Screening of crystals of space group Pmn2_1 that contain selenium for a target lattice parameter a

Among 8 crystals of space group Pmn2_1 that contain selenium, a crystal with a lattice parameter a of 4.155 Å, within 0.006 Å, is sought. Candidates are calculated one after the other with Stillinger-Weber in LAMMPS 22 Jul 2025. The mean atomic mass of each candidate is already known and is listed below.

| candidate | mean atomic mass (u) |
|---|---|
| ZnCd2TeSeS | 88.14 |
| Cd2TeSe | 107.85 |
| Hg2SeS | 128.05 |
| HgCdSe2 | 117.74 |
| Zn2TeSe | 84.33 |
| ZnCdSe2 | 83.93 |
| Cd2SeS | 83.96 |
| Zn2SeS | 60.45 |

In choosing candidates, use is made of earlier results for crystals of space group Pmn2_1 that contain selenium, in which a larger lattice parameter a was mostly found where the mean atomic mass was higher. A first calculation was made for Zn2SeS, giving 3.916 Å. Since the result was too low, ZnCd2TeSeS was chosen next for its higher mean atomic mass of 88.14 u. A value of 4.194 Å was obtained. According to a straight line through the last two results, a mean atomic mass of about 84.26 u is needed. The nearest remaining candidate, Zn2TeSe (84.33 u), gave 4.155 Å. The result matches the target, 4.155 Å, and this crystal is accepted. The search is completed after three runs.